The biaxial strain in the (100) plane is varied until the density of Zn3CdHg2O6 (Cm) comes to 7.43 g/cm³, within 0.02 g/cm³. The runs use PET-OMat-S in UPET 0.3.1. Runs can only be done at -3, -1.5, 0, +1.5 and +3 %.

The search starts at 0 %. The result is 7.49 g/cm³. The current result is too high, and stretching a crystal usually lowers its density. The search therefore continues with +3 %, which gives 7.29 g/cm³.

By a linear estimate from the last two runs, the target lies at about +0.9 %. The next run uses the nearest setting, +1.5 %, and gives 7.38 g/cm³. Among the available settings, none hits the target. The results for 0 % and +1.5 % bracket 7.43 g/cm³, and these two settings are neighbours. The better of them is +1.5 %, with 7.38 g/cm³. By linear interpolation, the target would be reached at roughly +0.8 %.

For reference, the runs described so far are listed below in their original order.

| strain (%) | density (g/cm³) |
|---|---|
| 0 | 7.49 |
| 3 | 7.29 |
| 1.5 | 7.38 |